Biaxial strain in the (0001) plane as a means of fixing the lattice thermal conductivity at 300 K of GaN (wurtzite)

Aim: to find the biaxial strain in the (0001) plane at which the lattice thermal conductivity at 300 K of GaN (wurtzite) reaches 221.21 W/(m K), within 2.00 W/(m K). Method: PET-OMAD-S calculations in UPET. Only the settings -0.75, 0, +0.75 and +1.5 % are available for the calculations.

At 0 % the first result is 206.07 W/(m K).

Too low. To learn which direction raises it, the next run is at +0.75 %, which gives 189.82 W/(m K).

The last two runs, joined by a straight line, place the target at about -0.70 %. At -0.75 %, the nearest setting available, the result is 220.72 W/(m K).

This is within the tolerance, and the search ends.

The following table lists the runs in full, in the order in which they were done.

```
strain (%),lattice thermal conductivity at 300 K (W/(m K))
0,206.07
0.75,189.82
-0.75,220.72
```